# Finding a crystal with a chosen maximum zone-centre phonon frequency without LO shift among crystals that contain sulfur

Among 11 crystals that contain sulfur, I looked for one with a maximum zone-centre phonon frequency without LO shift of 306 cm⁻¹, within 5 cm⁻¹. I calculated the maximum zone-centre phonon frequency without LO shift with MACE-MPA-0 in MACE 0.3.16, one candidate at a time. The mean atomic mass of each candidate was already known. I list it below.

```
candidate	structure	mean atomic mass (u)
CrAuS2	P-3m1	78.3
PdPtS2	P-3m1	91.4
K5AgS3	P-62m	44.4
Zn5Te2SeS2	R3m	72.5
MgPbSeS	Pmm2	85.6
TiS2	Pca2_1	37.3
Sr2PtS2O2	Imm2	66.6
Mg2ZnHgS4	Cm	55.4
CdPb3Te2S2	P4/mmm	131.7
Zn5HgSe3S3	P3m1	71.7
CdZnS2	P3m1	60.5
```

Among crystals that contain sulfur, the earlier calculations mostly pair a higher mean atomic mass with a lower maximum zone-centre phonon frequency without LO shift. I applied this rule only to crystals that contain sulfur when choosing the next candidate.

The first candidate was Sr2PtS2O2. Its maximum zone-centre phonon frequency without LO shift came out as 584 cm⁻¹. Since the result was too high, the next candidate needed a higher mean atomic mass. I chose CdPb3Te2S2, with 131.7 u, and got 162 cm⁻¹. Since the result was too low, the next candidate needed a lower mean atomic mass. I chose PdPtS2, with 91.4 u, and got 219 cm⁻¹. The result was below the target, so the next run was Zn5HgSe3S3, with its lower mean atomic mass of 71.7 u. It gave 304 cm⁻¹. With this result within the tolerance, the search is over after four runs, and this is the crystal I was after.